Selecting one of the crystals that contain magnesium by its band gap

We have 14 crystals that contain magnesium. We want one whose band gap is 1.509 eV, give or take 0.100 eV. The band gap comes from SCAN calculations in VASP, one crystal after another.

From earlier calculations, the mean nearest-neighbour distance of each candidate is known:

<table>
<tr><th>candidate</th><th>structure</th><th>mean nearest-neighbour distance (Å)</th></tr>
<tr><td>MgZrN2</td><td>R-3m</td><td>2.2357</td></tr>
<tr><td>Mg2Sn</td><td>antifluorite</td><td>2.9269</td></tr>
<tr><td>MgAs2O6</td><td>P-42_1m</td><td>1.7852</td></tr>
<tr><td>MgSc2Tl</td><td>Heusler</td><td>3.0666</td></tr>
<tr><td>MgSiN2</td><td>P3m1</td><td>1.7757</td></tr>
<tr><td>Ca2Mg4Se3S3</td><td>P2/c</td><td>2.6651</td></tr>
<tr><td>LaYMgO4</td><td>I4mm</td><td>2.0686</td></tr>
<tr><td>MgBi2O6</td><td>P-42_1m</td><td>2.0609</td></tr>
<tr><td>Mg2PbTe2Se</td><td>Imm2</td><td>2.7535</td></tr>
<tr><td>Mg3In</td><td>P6_3/mmc</td><td>3.1277</td></tr>
<tr><td>MgCd7Si4</td><td>P-43m</td><td>2.7481</td></tr>
<tr><td>Mg2TeSe</td><td>R3m</td><td>2.6263</td></tr>
<tr><td>MgZn3O4</td><td>Pmm2</td><td>1.9642</td></tr>
<tr><td>MgPbSe2</td><td>P4/mmm</td><td>2.9377</td></tr>
</table>

Among crystals that contain magnesium, earlier results link mean nearest-neighbour distance and band gap: those with a larger mean nearest-neighbour distance mostly have a smaller band gap. This helps us pick.

1. The first candidate is MgZn3O4. Its band gap comes out at 1.653 eV.
2. Too high. We move to a larger mean nearest-neighbour distance and pick LaYMgO4, whose mean nearest-neighbour distance is 2.0686 Å. This gives 3.233 eV.
3. For LaYMgO4, the value moved the wrong way. The mean nearest-neighbour distance alone does not decide the result. We continue. Since the result is too high, we choose a crystal with a larger mean nearest-neighbour distance. This is Mg2PbTe2Se, at 2.7535 Å. Its result is 1.506 eV.

So the search ends with this crystal, close enough to 1.509 eV.